# Pressure as a handle on the Fermi velocity of InFeAgPd (F-43m)

What we want is the pressure at which InFeAgPd (F-43m) has a Fermi velocity of 4.288 ×10⁵ m/s, give or take 0.010 ×10⁵ m/s. To find it, we run PBE calculations in FLEUR. Before any of these calculations, the crystal structures had been relaxed with PBEsol, which is another method. Here the choice is fixed in advance: a run is possible at 0, 2, 4 and 8 GPa and at no other setting.

First we try 0 GPa, which gives 4.368 ×10⁵ m/s. Look at where we started: an end of the range, and the value was already too high. Only one direction is left, so we go to 2 GPa, which gives 4.334 ×10⁵ m/s. Drawing a straight line through these two points, the target falls at roughly 4.7 GPa. We go to 4 GPa, the closest setting we can use, and get 4.290 ×10⁵ m/s. That is within the tolerance, so we stop.